## Searching crystals that contain sodium for a wanted band gap

Our candidates are 15 crystals that contain sodium. The goal is a band gap of 6.0 eV, within 0.2 eV. Each calculation uses PBEsol in GPAW 26.7.0 and covers one crystal. The structures used here come from an earlier relaxation with PBE.

Here is the mean atomic mass of each candidate. These values are already known.

| candidate | structure | mean atomic mass (u) |
|---|---|---|
| NaBiS2 | Fdd2 | 74.02 |
| NaCl | NiAs type | 29.22 |
| NaLiNbSbS6 | R3 | 43.70 |
| Na6BiSb | P-6m2 | 58.59 |
| NaLi2Bi3S6 | C2/m | 71.35 |
| BaNaIn3P4 | P-43m | 69.85 |
| KNaBi2O6 | R3 | 57.60 |
| KNaH2Se2 | Pm | 37.01 |
| NaHg2SI | P4/mmm | 116.63 |
| KNaPb7 | P3m1 | 168.05 |
| NaCrTeS4 | P2/m | 47.26 |
| Cs2NaInF6 | Fm-3m | 51.76 |
| NaLiN2O6 | R-3 | 15.39 |
| NaBiS2 | R-3m | 74.02 |
| Na5LiF6 | P-3m1 | 19.66 |

Earlier results for crystals that contain sodium link the two properties the opposite way: a higher mean atomic mass mostly comes with a smaller band gap. This holds for crystals that contain sodium, and we use it to guide the choice.

The first candidate is NaBiS2 (R-3m). Its band gap comes out as 1.3 eV.

This is too low, so we go to a crystal with a lower mean atomic mass. That is Na5LiF6, with 19.66 u. Its result is 6.1 eV.

This is the crystal we were looking for.